Question: which of 12 crystals that contain indium has a transverse speed of sound of 3.5 km/s, within 0.1 km/s? The transverse speed of sound is calculated with PBE in the unnamed plane-wave code, one candidate at a time. Earlier calculations already provide the mean nearest-neighbour distances of the candidates, shown here:

```
candidate,mean nearest-neighbour distance (Å)
LuGaIn2O6 (P-6m2),2.09
YGaIn2N4 (Cm),2.09
GaIn3S6 (R3),2.53
Al3InO6 (R3),1.91
ScInO3 (R-3c),2.07
In2SbAs (R3m),2.74
ScAl2In3N6 (P31m),2.00
Al2GaInSb4 (P-4m2),2.72
InAuSb2 (R3m),2.75
GaInP2 (Cm),2.43
GaInAs2 (Amm2),2.54
GaInS3 (R-3),2.47
```

Earlier results for crystals that contain indium show that a larger mean nearest-neighbour distance mostly goes with a lower transverse speed of sound, which guides the choice.

1. The search starts with In2SbAs, which gives 2.0 km/s.
2. The result is too low. Next comes LuGaIn2O6, whose mean nearest-neighbour distance is smaller (2.09 Å). It gives 2.7 km/s.
3. To go up, the next choice is Al3InO6, whose mean nearest-neighbour distance of 1.91 Å is smaller. It gives 4.7 km/s.
4. From the last two results, a straight line points to a mean nearest-neighbour distance near 2.02 Å. ScAl2In3N6 is nearest among those left, with 2.00 Å, and gives 3.5 km/s.

The result meets the target of 3.5 km/s, which ends the search with this crystal.